Finding a target formation energy among crystals that contain zirconium

The question here was which of the 10 crystals that contain zirconium reaches a formation energy of -0.423 eV/atom to within 0.100 eV/atom. I used r2SCAN in VASP and calculated the candidates one after the other.

The candidates and their known mean atomic mass are given in the following table.

| candidate | mean atomic mass (u) |
|---|---|
| ZrHfSn (P-62m) | 129.47 |
| Zr2Hf4P5C (Cm) | 88.61 |
| Zr3Hf3N4O6 (Cm) | 60.07 |
| Mg2ZrSiO6 (R3) | 26.39 |
| PbZrO3 (P4mm) | 69.28 |
| ZrTaC (P3m1) | 94.73 |
| ZrHf2SnS8 (I-42m) | 68.62 |
| ZrSiO4 (F-43m) | 30.55 |
| Zr2Ta3C5 (I4/mmm) | 78.54 |
| ZrTa3Si3Ge (Pm) | 98.87 |

Earlier results for crystals that contain zirconium show that those with a higher mean atomic mass mostly have a higher formation energy. I used this to guide my choice.

The first candidate I calculated was Mg2ZrSiO6, and its formation energy came out as -3.171 eV/atom.

Because the result was too low, I looked for a higher mean atomic mass and chose ZrTa3Si3Ge at 98.87 u. I got -0.457 eV/atom.

This crystal is the one I was looking for, so the search ended there.